Target: a net spin moment per atom of 0.333 μB (within 0.005 μB) for NbFeSn2O6 (P4/mmm). The pressure is varied and each setting is calculated with WC in SIESTA. Calculations are available only at 0, 1.5, 3 and 6 GPa.

At 0 GPa, the starting point, the result is 0.372 μB. Because the first run, at the end of the range, gave too high a value, all remaining candidates lie on one side. The next is 3 GPa, with a result of 0.334 μB. With this run the target of 0.333 μB is reached within the tolerance, after two runs in all.